# Screening crystals of space group P2/c by band gap

Which of 8 crystals of space group P2/c has a band gap of 2.487 eV, within 0.060 eV? I calculate the band gap with PBE in CP2K, one candidate at a time. The calculations start from structures previously relaxed with r2SCAN.

Each candidate's mean atomic mass is known beforehand and appears below.

```
candidate	mean atomic mass (u)
Ti2Si3Ge	42
SnSiO3	39
LaTaO4	64
TaInO4	60
ScTaO4	48
LuTaO4	70
LuNbO4	55
YTaO4	56
```

My choice was guided by earlier results for crystals of space group P2/c. In these, a higher mean atomic mass mostly comes with a larger band gap. For LuTaO4, the first candidate, I get 4.102 eV. Too high, so next comes TaInO4 with a lower mean atomic mass of 60 u, giving 3.634 eV. That is too high, so I take a crystal with a lower mean atomic mass next: ScTaO4, with 48 u. It gives 4.103 eV. The result for ScTaO4 moved away from the target, against the rule of thumb, so the mean atomic mass is not all that counts. I continue the search. Since the value is above the target, I choose SnSiO3, whose mean atomic mass is lower at 39 u. Its result is 2.488 eV. So this crystal is the one I was looking for, found after four runs.